Which of 14 crystals of space group I4mm has a maximum zone-centre phonon frequency without LO shift of 398 cm⁻¹, within 20 cm⁻¹? We calculate the maximum zone-centre phonon frequency without LO shift for one candidate at a time with PET-MAD-S 1.6 in UPET. The table below summarizes what earlier calculations give for the volume per atom of each candidate.

```
candidate	volume per atom (Å³)
HfTiNbN3	10.806
ZnPb4Se4S	27.696
Zr3Hf3TiN7	11.619
SrZnSi3	19.047
Zr3Hf4C3N4	12.221
SrPd2AsP	18.805
SrPd2BiAs	22.933
SrCdSi3	21.133
WSiGe	14.176
La4BiSb	33.453
NbW2Si5Ge	13.953
ZnSn4Te4Se	29.965
SrPd2SbAs	21.818
BePb4Se4S	27.777
```

Among crystals of space group I4mm, earlier results indicate that the volume per atom and the maximum zone-centre phonon frequency without LO shift tend to move in opposite directions. This is used to guide the choice.

1. The search opens with WSiGe, and its maximum zone-centre phonon frequency without LO shift is 361 cm⁻¹.
2. The value falls short, so we move to Zr3Hf4C3N4, with a smaller volume per atom of 12.221 Å³, and obtain 582 cm⁻¹.
3. From a linear estimate based on the last two results, the target lies at a volume per atom of about 13.849 Å³. Among those left, NbW2Si5Ge is nearest (13.953 Å³) and gives 430 cm⁻¹.

The search ended without a match. Going by the results so far and the rule that guided the search, the wanted crystal should have a volume per atom between 13.953 Å³ and 14.176 Å³, but none of the untried candidates falls in that range. The closest result was that of NbW2Si5Ge, at 430 cm⁻¹.